This search aims to find the share of Ga replaced by Al at which Ga4AsP3 (Cm) attains a refractive index of 3.26, to within 0.02, using PBEsol calculations in the unnamed code. Runs were possible at 0, 25, 50, 75 and 100 % and at no other settings, which limits the question to these points.

The first run, at 50 %, gives 3.14.
That value falls short of the target, but one run alone does not tell which way to move, so we add a run at 100 %, which gives 2.93.
Following a linear estimate of about 21 % from the last two runs, we take the closest available setting, 25 %, which gives 3.25.
The result falls within the tolerance, which ends the search after three runs.